The question is which of 9 films that contain oxygen has an electron affinity of 1.5 eV to within 0.1 eV. The electron affinity is obtained candidate by candidate from r2SCAN+rVV10 calculations in VASP. Before these calculations, the structures were relaxed with PBE, which is not the method used for the values themselves. For reference, the table lists the band gap of each candidate, taken from earlier calculations.

| candidate | crystal structure | film | band gap (eV) |
|---|---|---|---|
| AlHO2(110) | Pnma | 6.9 Å | 3.725 |
| La2O3(0001) | P-3m1 | 18.6 Å | 4.308 |
| ZrO2(100) | P4_2/nmc | 5.4 Å | 3.111 |
| Cu2O(111) | Pn-3m | 12.5 Å | 0.601 |
| SnSiO4(100) | – | 9 Å, O at the surface | 2.368 |
| ZrGeO4(100) | I-4m2 | 7.7 Å | 3.207 |
| LiPbIO(010) | C2/m | 4.1 Å | 3.463 |
| Si2SO3(001) | – | 7 Å, S at the surface | 3.303 |
| HfSnO4(110) | C2/m | 11.3 Å | 2.840 |

To decide which candidate to try, we rely on earlier results for films that contain oxygen, in which those with a larger band gap mostly have a smaller electron affinity.

1. Beginning with ZrO2(100), we find an electron affinity of 2.1 eV.
2. Since the result is above the target, we turn to a crystal with a larger band gap, namely LiPbIO(010) (3.463 eV). It gives 2.0 eV.
3. The result is too high, so we pick AlHO2(110), which has a larger band gap of 3.725 eV. Its calculation gives 2.5 eV.
4. With AlHO2(110), the value moved away from the target instead of towards it, which shows that the band gap is not the only factor. We continue the search. Since the result is above the target, we turn to a crystal with a larger band gap, namely La2O3(0001) (4.308 eV). It gives 1.5 eV.

The search is thus finished after four runs, since this crystal is the one we set out to find.